### Finding a crystal with the right ionisation energy among films that contain sulfur

The question here is which of 13 films that contain sulfur has an ionisation energy of 4.6 eV, within 0.1 eV. We calculate the ionisation energy one candidate at a time with r2SCAN in VASP. Earlier calculations give us the mean nearest-neighbour distance of every candidate, as listed here:

```
candidate         crystal structure    film  mean nearest-neighbour distance (Å)
Pb4TeSe2S(001)                 C2/m  14.2 Å                                 2.85
Pb2SeS(100)                  P4/nmm   6.4 Å                                 2.70
Zn2BeS3(11-20)                 P3m1   5.5 Å                                 2.16
AlCuS2(110)                   I-42d   3.7 Å                                 2.20
K2S(111)               antifluorite  17.0 Å                                 3.20
Pb5Se2S3(11-20)                R-3m   6.3 Å                                 2.76
CdPbSeS(11-20)                  R3m   4.0 Å                                 2.59
ZnCdSeS(010)                 Pmc2_1  14.1 Å                                 2.42
CdBiS2Br(010)                  C2/m   8.0 Å                                 2.61
Cd2HgTe2S(010)                 Imm2   6.7 Å                                 2.66
CsLuS2(11-20)                  R-3m   8.1 Å                                 2.81
SnPb4TeS4(11-20)                R3m   8.5 Å                                 2.75
RhSbS(001)                    P2_13   6.0 Å                                 2.38
```

To choose the next candidate, we lean on earlier results for films that contain sulfur, which show that those with a larger mean nearest-neighbour distance mostly have a lower ionisation energy.

We start with Pb5Se2S3(11-20), and its ionisation energy comes out as 4.3 eV.

This is below the target. The next crystal is Pb2SeS(100), whose mean nearest-neighbour distance of 2.70 Å is smaller. It gives 4.7 eV.

That matches the target of 4.6 eV, and we can stop after two runs.